TaNb6N7 (R-3): pressure required for a given lattice parameter c

At which pressure does the lattice parameter c of TaNb6N7 (R-3) come to 7.57 Å, within 0.01 Å? This is determined by calculations with PET-OMat-S in UPET 0.3.1. The search is confined to 0, 3, 6 and 9 GPa, since runs are possible at these settings only.

The initial calculation is made at 0 GPa and returns 7.60 Å.

Status: the value is too high. It is known that pressure usually shortens the lattice parameters. Setting 3 GPa lies on the side this indicates, and its result is 7.57 Å. This meets the target: at 3 GPa the value is 7.57 Å, after two runs.